Task: find which of 13 crystals of two elements had a minimum direct gap of 2.58 eV, within 0.20 eV. The minimum direct gap was calculated with PBEsol+D3(BJ) in SIESTA 5.4.2, one candidate at a time. Before these runs, the structures had been relaxed using PBEsol. The mean atomic mass of each candidate was already known:

| candidate | structure | mean atomic mass (u) |
|---|---|---|
| SiC | P3m1 | 20.05 |
| SnO2 | I4/m | 50.24 |
| SiO2 | C222_1 | 20.03 |
| GeO2 | C2/c | 34.88 |
| AlN | wurtzite | 20.49 |
| ZnS | P6_3mc | 48.72 |
| MgS | rock salt | 28.18 |
| SiO2 | I-42d | 20.03 |
| AlP | wurtzite | 28.98 |
| Sr2Ge | Pnma | 82.62 |
| NaN3 | R-3m | 16.25 |
| MgSe | wurtzite | 51.64 |
| Sb2O3 | Pccn | 58.30 |

Earlier results for crystals of two elements showed that those with a higher mean atomic mass mostly had a smaller minimum direct gap. This guided the choice of candidates.

Started with SiC, which gave 3.01 eV. Since the value was too high, the next candidate needed a higher mean atomic mass. MgS, at 28.18 u, was run and gave 3.84 eV. Against the rule of thumb, the value for MgS moved further from the target. So the mean atomic mass was not the only factor, and the search continued. Result too high. Moved to a higher mean atomic mass with ZnS (48.72 u): 2.42 eV. Its result lay within the tolerance, so this was the crystal looked for. The search ended after three runs.